The question is which thickness of a film with (100) faces brings the mean nearest-neighbour distance of Au4IN (I-4m2) to 2.1112 Å, within 0.0040 Å. Calculations with PBEsol in VASP answer it. Runs are possible only at 3.6, 7.2, 10.8 and 14.4 Å.

The first run, at 7.2 Å, gives 2.1668 Å. The value is too high, and one run gives no direction. So the next run is at 3.6 Å. It gives 2.1098 Å. This is close enough to 2.1112 Å. The search is complete.